## Target volume per atom of Ni3Sn4 (C2/m): search over the biaxial strain in the (100) plane

At which biaxial strain in the (100) plane does Ni3Sn4 (C2/m) reach a volume per atom of 16.767 Å³, within 0.020 Å³? This is answered with LDA calculations in SIESTA. Only the settings -3, -2, -1 and 0 % are available for calculation.

A first calculation at 0 % gives 17.112 Å³. The last result was too high. The relevant physical fact is that stretching a crystal usually gives it more volume. Accordingly, −1 % was chosen next. This run gave 16.938 Å³. The last two runs, joined by a straight line, point to about −2.0 %. The closest available setting, −2 %, gives 16.780 Å³. This is within the tolerance. The search is complete.